**Searching among crystals that contain gallium for a chosen effective hole mass**

We now ask which of 13 crystals that contain gallium has an effective hole mass of 0.34 mₑ, within 0.04 mₑ. The effective hole mass is calculated with r2SCAN in GPAW, one candidate at a time. Before these calculations, the structures were relaxed with a different method, PBE.

Before starting, it helps to recall the band gap of the candidates, known from earlier calculations:

```
candidate,band gap (eV)
Al3Ga2As3P2 (Imm2),1.7
GaInB2N4 (Pm),2.2
Al4Ga2SbAs4P (C222),1.4
AlGa2In3As4P2 (C222),0.7
Al2GaBN4 (Pm),4.1
Al3Ga2InP6 (P31m),1.9
AlGaInAs3 (P3m1),0.4
LuGaO3 (R32),3.3
GaAlP2 (P-4m2),1.9
ZnGa4HgS8 (C2),2.1
YGaO3 (R-3c),4.3
Al2GaAs2P (I-4m2),1.7
AlGa7As8 (Cm),0.8
```

For crystals that contain gallium, earlier results suggest a simple trend: the band gap and the effective hole mass tend to rise together, so a larger band gap mostly means a larger effective hole mass. We let this trend guide the search.

We begin with YGaO3, which gives 1.13 mₑ.

This is too high, so we turn to a crystal with a smaller band gap: GaInB2N4, whose band gap is 2.2 eV. It gives 0.71 mₑ.

A linear estimate gives a band gap of about 0.4 eV. Among the remaining candidates, AlGaInAs3 comes closest at 0.4 eV. It gives 0.11 mₑ.

From a linear estimate based on the last two runs, the target should lie at a band gap near 1.1 eV. The closest candidate left is Al4Ga2SbAs4P, with 1.4 eV. Its result is 0.24 mₑ.

The last two results give a linear estimate. The target should lie at a band gap of about 2.2 eV. Among those left, ZnGa4HgS8 is closest at 2.1 eV. It yields 0.51 mₑ.

Since the value is too high, the next candidate should have a smaller band gap. We take Al3Ga2As3P2, with 1.7 eV, which gives 0.34 mₑ.

Since this falls within the tolerance, this crystal is the answer, found after six runs.